# Biaxial strain in the (0001) plane and the density of RbYS2 (R-3m)

Search for the biaxial strain in the (0001) plane that brings the density of RbYS2 (R-3m) to 3.49 g/cm³, within 0.01 g/cm³. The values are calculated with SevenNet-l3i5 in SevenNet 0.13.0. The calculations can be done at -0.8, 0, +0.8 and +1.6 % and at no other setting.

A first calculation at -0.8 % yields 3.60 g/cm³. Because stretching a crystal usually lowers its density and the current value is too high, the next setting to try is 0 %. This yields 3.56 g/cm³. A straight line through the last two runs reaches the target at about +1.40 %. The nearest available setting is +1.6 %. It gives 3.49 g/cm³. The result is close enough to the target 3.49 g/cm³. No further run is needed.